# The volume per atom of RuPbP2 (R3m) as a function of pressure

For RuPbP2 (R3m), which pressure brings the volume per atom to 22.5 Å³, give or take 0.1 Å³? We find out by running PET-OMat-S in UPET. In this set of calculations, runs are possible at 0, 2, 4, 6 and 8 GPa and nowhere in between.

Our first calculation is at 0 GPa, and it gives 23.2 Å³.
So far the result is too high. We know that pressure lowers the volume per atom. That points us to 2 GPa, and this run gives 22.5 Å³.
That meets the target, so we stop after two runs.